**The band gap of Al5Ga3Te4Se4 (single layer) as a function of biaxial strain in its plane**

Calculations with PBEsol in VASP were used to determine the biaxial strain in its plane for which Al5Ga3Te4Se4 (single layer) reaches a band gap of 1.113 eV, within 0.020 eV. Calculations are available only at -1.6, -0.8, 0, +0.8 and +1.6 %, so the answer is limited to these settings.

At 0 %, the starting point, the result is 1.200 eV. Since the value is too high and one run cannot tell which way to go, we checked +1.6 % as well and found 1.338 eV.

By a linear estimate from the last two results the target lies near −1.01 %, so the next run was at −0.8 %, the closest available, giving 1.119 eV. The target, 1.113 eV, is thus reached within the tolerance after three runs, and the search ends.